A crystal with a minimum direct gap of 5.27 eV, to within 0.20 eV, is to be found among 8 crystals of two elements. Each candidate is calculated in turn with TPSS in Quantum ESPRESSO. Relaxation of the crystal structures had been carried out with PBEsol in advance.

The candidates are listed below together with their known mean atomic mass.

```
candidate,structure,mean atomic mass (u)
LiBr,wurtzite,43
ZnS,P6_3mc,49
RbF,rock salt,52
ZnS,wurtzite,49
BeO,zinc blende,13
CuI,wurtzite,95
Al2O3,R3m,20
BaS2,I4/mmm,67
```

Earlier results for crystals of two elements show that those with a higher mean atomic mass mostly have a smaller minimum direct gap. This was used to guide the choice of candidates.

The search begins with BeO, which gives 7.69 eV. Since the value is too high, a candidate with a higher mean atomic mass is chosen. LiBr (43 u) gives 5.32 eV. The target of 5.27 eV is matched within the tolerance by this crystal, and the search was closed after two runs.